We ask what strain along [111] under uniaxial stress brings the volume per atom of CsMgF3 (cubic perovskite) to 15.775 Å³, allowing a deviation of 0.030 Å³. The answer is sought through calculations with PBE in SIESTA. It should be kept in mind that the available settings are restricted to -3, -1.5, 0, +1.5 and +3 %, and no calculation can be performed between or beyond them.

At 0 %, the starting point, the result is 15.479 Å³.

It is known that stretching a crystal usually gives it more volume. With the current value too low, this fixes the side on which the search must continue, and the run with +3 % returned 15.779 Å³.

The value is within the tolerance, so the search stops at this point.